### Share of N replaced by C as a control on the density of TaN (WC type)

Goal: a density of 14.147 g/cm³ for TaN (WC type), within 0.050 g/cm³, by choice of share of N replaced by C. The runs are done with PBEsol in VASP 6.6.1. The calculations can be set up for the following settings and no others: 0, 33.3, 66.7 and 100 %.

The first run, at 66.7 %, gives 14.508 g/cm³. Since the value is too high and the direction is unknown, we try 100 %. This gives 14.130 g/cm³.

This meets the target of 14.147 g/cm³ within the tolerance, and the search stops. Between the runs, the value of 14.147 g/cm³ itself is reached at roughly 98.5 %.